Finding the strain along [001] under uniaxial stress that gives TiNbSi4 (Amm2) a chosen transverse strain

At what strain along [001] under uniaxial stress does the transverse strain of TiNbSi4 (Amm2) reach 0.7 %, to within 0.1 %? We answer this with calculations using PET-OMat-S in UPET. The choice is restricted to -3, -1.5, +1.5 and +3 %, since these are the only settings at which a run can be made.

The first run, at -1.5 %, gives 0.3 %. So far the value is too low. Physics gives a clear hint here: a crystal that is stretched in one direction usually shrinks across it. Following that hint, we move to -3 % and obtain 0.7 %. The search is finished, since this value is close enough to 0.7 %. It took two runs.